The question here is which of 12 crystals that contain germanium has a transverse speed of sound of 4.5 km/s, to within 0.1 km/s. I calculated the transverse speed of sound of the candidates one after another with LDA, using Quantum ESPRESSO 7.5.

I list below the mean atomic mass of each candidate, which is known in advance.

| candidate | mean atomic mass (u) |
|---|---|
| MgGeN2 (I-42d) | 31 |
| SiGe (NiAs type) | 50 |
| LiAlGe (half-Heusler) | 36 |
| AlCuGe (half-Heusler) | 54 |
| ZrMnIrGe (F-43m) | 103 |
| SrMgGe (half-Heusler) | 62 |
| LiCo2Ge (Heusler) | 49 |
| HfMnIrGe (F-43m) | 125 |
| CaGeO3 (cubic perovskite) | 32 |
| PbGeO3 (cubic perovskite) | 66 |
| Li2Al2SiGe (P-4m2) | 28 |
| NiGe2 (fluorite) | 68 |

I chose candidates using a trend seen in earlier results for crystals that contain germanium: those with a higher mean atomic mass mostly have a lower transverse speed of sound.

1. The search opened with SiGe, which yielded 2.5 km/s.
2. That is too low. Moving to a lower mean atomic mass, I calculated Li2Al2SiGe, whose mean atomic mass is 28 u, and found 4.5 km/s.

This matches the target of 4.5 km/s within the tolerance, so the search ended here after two runs.